# Search among crystals of space group I-4 for a target minimum direct gap

Target: a minimum direct gap of 1.45 eV (within 0.09 eV) among 8 crystals of space group I-4. Candidates are calculated one at a time with r2SCAN using VASP.

The following values of volume per atom come from earlier calculations on the candidates.

| candidate | volume per atom (Å³) |
|---|---|
| Ca2WTeO8 | 13.1 |
| YScGa2N4 | 13.7 |
| ZnGaInTe4 | 32.4 |
| Zn4SiSnO8 | 12.4 |
| AlAsS4 | 24.1 |
| HfSnS4 | 29.2 |
| TiGeO4 | 20.5 |
| AlGaAg2Se4 | 24.7 |

In earlier results for crystals of space group I-4, those whose volume per atom is larger mostly have a smaller minimum direct gap. The selection follows this rule, restricted to crystals of space group I-4.

Starting with Ca2WTeO8, the calculated minimum direct gap is 3.68 eV. The next candidate, HfSnS4, has a larger volume per atom of 29.2 Å³ and gives 2.07 eV. The result exceeds the target. Next is ZnGaInTe4, whose volume per atom is larger at 32.4 Å³, and it gives 1.40 eV. The search stops here, since this crystal meets the target. Total: three runs.